One candidate at a time, PET-OMat-S calculations in UPET 0.3.1 give the elastic constant C33 of 12 crystals that contain gallium until one reaches 131.7 GPa, within 10.0 GPa.

The formation energy of every candidate is known from earlier calculations and listed below.

```
candidate,formation energy (eV/atom)
Al3GaIn2As6 (P3m1),-0.34
AlGa2Sb2P (I-4m2),-0.18
Al4GaAs5 (R3m),-0.45
Nb2GaC (P6_3/mmc),-0.55
Ga2CdSiAs4 (I-42m),-0.21
Ga5AsP4 (R3m),-0.40
GaInSb2 (P4/mmm),0.08
AlGaIrRu (P4mm),-0.60
Al3GaB2N6 (P31m),-1.03
Sc2GaN3 (I4/mmm),-1.28
Li3GaIn (R3m),-0.31
Ga2HgS4 (I-4),-0.55
```

Earlier results for crystals that contain gallium show that a higher formation energy mostly goes with a lower elastic constant C33. This guides the choice.

A first run on Nb2GaC returns an elastic constant C33 of 260.8 GPa. To bring the value down, the next candidate has a higher formation energy: Ga2CdSiAs4 (−0.21 eV/atom). It returns 85.1 GPa. Linear estimate from the last two results: a formation energy near −0.30 eV/atom. Of the remaining candidates, Li3GaIn, at −0.31 eV/atom, comes nearest. Result: 85.7 GPa. To bring the value up, the next candidate has a lower formation energy: Al4GaAs5 (−0.45 eV/atom). It returns 133.2 GPa. The search ends here, after four runs. This crystal is the one sought.